Choice of the biaxial strain in the (001) plane for a given density of BaTiO3 (cubic perovskite)

The aim is to find the biaxial strain in the (001) plane at which BaTiO3 (cubic perovskite) has a density of 5.89 g/cm³, to within 0.01 g/cm³. Calculations use PBE in Quantum ESPRESSO. Runs are possible only at 0, +1, +2 and +3 %.

We start at 0 %. The result is 5.96 g/cm³. The current result is too high. It is known that stretching a crystal usually lowers its density. This points to +2 %, which gives 5.81 g/cm³.

A straight line through the last two runs reaches the target at about +0.9 %. The nearest available setting is +1 %. It gives 5.88 g/cm³. The result meets the target of 5.89 g/cm³ within the tolerance. The search ends after three runs.